In this section I look for the biaxial strain in the (001) plane that brings the volume per atom of CoIrSi2 (P2_1) to 12.12 Å³, within 0.01 Å³, with calculations done in MACE 0.3.16 at the MACE-MPA-0 level. Only the settings -0.5, 0, +0.5 and +1 % were available for the runs.

A first run was made at +0.5 % and gave 12.16 Å³.

It is known that stretching a crystal usually gives it more volume. As the current value was too high, this pointed towards −0.5 %, and that run returned 12.07 Å³.

The last two runs give a straight line that meets the target at roughly +0.06 %, and the run at the closest available setting, 0 %, gives 12.11 Å³.

That is within the tolerance, so this run concluded the search.